### Which share of Ti replaced by Zr gives TiSiO4 (P2) the formation energy we want

So for TiSiO4 (P2), we're looking for the share of Ti replaced by Zr where the formation energy comes out at -2.913 eV/atom, within 0.006 eV/atom. The runs are PBEsol, done in GPAW 26.7.0. Runs are possible at 0, 33.3, 66.7 and 100 %. That's the full list.

First run: 100 %. Result: -2.996 eV/atom. The first run used the extreme setting. Its value came out too low. That leaves one direction. We try 66.7 % and get -2.965 eV/atom. A linear estimate from the last two runs says about 11 %. Closest available is 0 %. It gives -2.869 eV/atom. Put a straight line through those two points. The target sits at roughly 31 %. We run 33.3 %, the nearest setting, and get -2.910 eV/atom. This one is within the tolerance. So we are finished. It took four runs.